A search of crystals of space group Pnma for a given band gap on the k-point mesh

Among 12 crystals of space group Pnma, one is to be found whose band gap on the k-point mesh equals 1.1 eV within a tolerance of 0.1 eV. The candidates are calculated one after another, with PBE+U in VASP. Zero stands for any gap under 0.1 eV. The search is guided by the mean atomic mass, which is known for each candidate and given in the table below.

| candidate | mean atomic mass (u) |
|---|---|
| VBiO3 | 61.58 |
| Cr2BeO4 | 25.29 |
| LiCrGeO4 | 27.94 |
| GdAlO3 | 46.45 |
| Gd2SeS2 | 91.52 |
| EuZn3Cu2 | 79.20 |
| Cs2CoSnO3 | 70.21 |
| TbCrO3 | 51.78 |
| LiCrSiO4 | 21.57 |
| EuHfS3 | 85.33 |
| Eu2CdSe3 | 108.87 |
| Eu2YMn | 111.94 |

Earlier results for crystals of space group Pnma show that those with a higher mean atomic mass mostly have a smaller band gap on the k-point mesh. This is used to guide the choice of the next candidate. The first candidate is LiCrSiO4, and its band gap on the k-point mesh is found to be 2.7 eV. This is too high, so a crystal with a higher mean atomic mass is taken next: TbCrO3, whose mean atomic mass is 51.78 u. It gives 3.1 eV. For TbCrO3, the value departs from the target instead of approaching it, which shows that the mean atomic mass is not the only factor. The search goes on. As the result is too high, Gd2SeS2 is taken next, its mean atomic mass of 91.52 u being higher. The calculation gives 0.5 eV. A straight-line estimate gives a mean atomic mass of approximately 82.35 u for the target. Of the candidates left, EuHfS3 lies nearest, at 85.33 u, and a value of 0.9 eV is found. The linear estimate from the last two results is a mean atomic mass of about 82.23 u. Since EuZn3Cu2, at 79.20 u, is the closest candidate remaining, it is calculated next, giving 0.0 eV. The outcome for EuZn3Cu2 moves away from the target, so the mean atomic mass is seen to be an imperfect guide. The search is continued with the remaining candidates. A value below the target calls for a crystal with a lower mean atomic mass. The choice falls on VBiO3 (61.58 u), which yields 1.1 eV. This crystal is therefore the one sought, and the search is ended.